We looked for a band gap of 0.85 eV, within 0.20 eV, among 16 crystals that contain cadmium. One candidate at a time was calculated with GLLB-SC in GPAW. The crystal structures had been relaxed beforehand with a different method, PBEsol. Each candidate is listed below with its known mean atomic mass.

| candidate | structure | mean atomic mass (u) |
|---|---|---|
| Cd5Te4Se | I-4 | 115 |
| BaCd2As2 | P-3m1 | 102 |
| Zn2Cd2TeSe2S | P3 | 84 |
| CdPb3F8 | Pm-3m | 74 |
| Cd2HgS3 | P3m1 | 87 |
| ZnCdSiTe4 | I-4 | 102 |
| ZnCd3Te4 | Cm | 114 |
| Zn3CdSe4 | P-43m | 78 |
| Cd3HgTe4 | Cm | 131 |
| Mg3ZnCd2Te6 | Cm | 94 |
| Mg5Zn3Cd2Te10 | Pm | 91 |
| Zn8Cd2TeSeS8 | Pm | 61 |
| CaCd2Sb2 | P-3m1 | 102 |
| MgCdTe2 | I-42d | 98 |
| Li2ZnCdF6 | R3 | 31 |
| Cd4SiS6 | Cc | 61 |

In earlier results for crystals that contain cadmium, crystals whose mean atomic mass is higher mostly have a smaller band gap. We rely on this trend when selecting candidates.

1. The first calculation, for Mg5Zn3Cd2Te10, gave 2.41 eV.
2. The last result exceeded the target. We therefore moved to a higher mean atomic mass and calculated ZnCd3Te4 (114 u), obtaining 1.53 eV.
3. The value was too high. The next candidate, Cd5Te4Se, has a higher mean atomic mass of 115 u, and it gave 1.40 eV.
4. To lower the result, the next candidate needed a higher mean atomic mass. Cd3HgTe4, with 131 u, gave 0.81 eV.

It is therefore the crystal that was looked for. The search required four runs.